**Searching among crystals that contain molybdenum for a target transverse speed of sound**

Which of these 12 crystals that contain molybdenum has a transverse speed of sound of 4.36 km/s, within 0.09 km/s? To answer that, the candidates were calculated one at a time with PET-OMAD-S in UPET.

The mean atomic mass of every candidate was known beforehand. Here it is:

<table>
<tr><th>candidate</th><th>mean atomic mass (u)</th></tr>
<tr><td>Hf2Mo3N5 (R-3m)</td><td>71.5</td></tr>
<tr><td>WMo (Cmmm)</td><td>139.9</td></tr>
<tr><td>AlMoN2 (P4/mmm)</td><td>37.7</td></tr>
<tr><td>TiMoCN (P3m1)</td><td>42.5</td></tr>
<tr><td>W2MoO9 (Cmmm)</td><td>50.6</td></tr>
<tr><td>TiMo3CN3 (P3m1)</td><td>48.7</td></tr>
<tr><td>WMoN2 (Amm2)</td><td>77.0</td></tr>
<tr><td>W5MoN6 (Imm2)</td><td>91.6</td></tr>
<tr><td>TiMoN2 (P-3m1)</td><td>43.0</td></tr>
<tr><td>Zr2MoN3 (P-3m1)</td><td>53.4</td></tr>
<tr><td>Zn3MoN4 (Pmc2_1)</td><td>43.5</td></tr>
<tr><td>TaNbMoP3 (P-6)</td><td>77.1</td></tr>
</table>

Earlier results for crystals that contain molybdenum show that those with a higher mean atomic mass mostly have a lower transverse speed of sound. That gives a sensible way to choose which candidate to try.

For the first run I took W5MoN6, and the result is 2.77 km/s.

The value is too low. Going to a lower mean atomic mass leads to TiMoN2 at 43.0 u, which gives 5.03 km/s.

The last two results, joined by a straight line, reach the target at a mean atomic mass near 57.4 u. Zr2MoN3 is the nearest remaining candidate, at 53.4 u, and comes out at 3.16 km/s.

Drawing a straight line through the last two points, the target should lie near a mean atomic mass of 46.7 u. The closest remaining candidate is TiMo3CN3 at 48.7 u, which gives 4.89 km/s.

Too high, so the next choice is a crystal whose mean atomic mass is higher. That is W2MoO9, at 50.6 u, and it comes out at 4.39 km/s.

That is close enough to 4.36 km/s, so the search stops with this crystal.